I want the density of SiGe (zinc blende) to come to 4.004 g/cm³, within 0.007 g/cm³, and I search for the biaxial strain in the (001) plane that achieves this with Tersoff calculations in LAMMPS. You can choose among -1.6, -0.8, 0, +0.8 and +1.6 %, since these are the settings at which runs can be done.

The first calculation is at +1.6 %. It gives 3.858 g/cm³. The current result is too low. I use the fact that stretching a crystal usually lowers its density to choose the side, and run 0 %. The result is 3.931 g/cm³. A straight line through the last two runs reaches the target at about -1.60 %. The nearest setting available is -1.6 %, and it gives 4.007 g/cm³. That is within the tolerance, which ends the search.